### Looking through crystals of four elements for a given density

Which of 11 crystals of four elements has a density of 2.21 g/cm³, within 0.30 g/cm³? To find out, the density is calculated with PET-MAD-S 1.6 in UPET 0.3.1 for one candidate at a time. For every candidate we already know the mean atomic mass, as given in the following table.

<table>
<tr><th>candidate</th><th>structure</th><th>mean atomic mass (u)</th></tr>
<tr><td>HfTaSiC</td><td>R3m</td><td>99.9</td></tr>
<tr><td>Al2Ga3Sb3As2</td><td>Imm2</td><td>77.8</td></tr>
<tr><td>TiNbV2Si4</td><td>Pmm2</td><td>44.4</td></tr>
<tr><td>Na3ScBr4F2</td><td>I4/mmm</td><td>47.2</td></tr>
<tr><td>LaPt2SiGe</td><td>Pmm2</td><td>126.0</td></tr>
<tr><td>ScV2N2Cl</td><td>P-6m2</td><td>35.1</td></tr>
<tr><td>Ti2Mo2CN</td><td>Imm2</td><td>52.3</td></tr>
<tr><td>YRe2SiC</td><td>Cmcm</td><td>100.3</td></tr>
<tr><td>Li6WSiTe8</td><td>P-42m</td><td>79.6</td></tr>
<tr><td>Mg6Al3BS12</td><td>Pm</td><td>28.3</td></tr>
<tr><td>Al2Ga2InP5</td><td>R3m</td><td>46.3</td></tr>
</table>

To guide the choice, we rely on earlier results for crystals of four elements: in these, a higher mean atomic mass is mostly found together with a higher density.

We begin with TiNbV2Si4, whose density comes out at 5.19 g/cm³. This is too high, so the next candidate should have a lower mean atomic mass. We take Mg6Al3BS12, with a mean atomic mass of 28.3 u, and obtain 2.35 g/cm³. This crystal therefore meets the target of 2.21 g/cm³ within the tolerance, and the search ends after two runs.